This part looks for the biaxial strain in the (0001) plane that gives SiGe (P-3m1) a volume per atom of 22.75 Å³, within 0.06 Å³. All runs use PET-OMat-S in UPET. We can only run the calculation at 0, +1, +2 and +3 %.

We start at 0 %, which gives 21.95 Å³. So far the result is too low. We know that stretching a crystal usually gives it more volume, and that points the search toward +2 %. The run with +2 % gave 22.71 Å³. This is close enough to the target of 22.75 Å³, and the search ends after two runs.